## Share of Ge replaced by Si as a control parameter for the density of Ge3Sn3N8 (Imm2)

For Ge3Sn3N8 (Imm2), the share of Ge replaced by Si required to bring the density to 6.4 g/cm³, within 0.1 g/cm³, was established by a series of r2SCAN calculations with the unnamed plane-wave code. Only the settings 0, 33.3, 66.7 and 100 % could be sampled in the calculations.

A first run at 0 % gave 7.0 g/cm³.

The first run sat at the edge of the available settings and exceeded the target. The search therefore moved inward to 66.7 %, where the result was 6.4 g/cm³. With this value, the target is reproduced within the tolerance, and the search was terminated.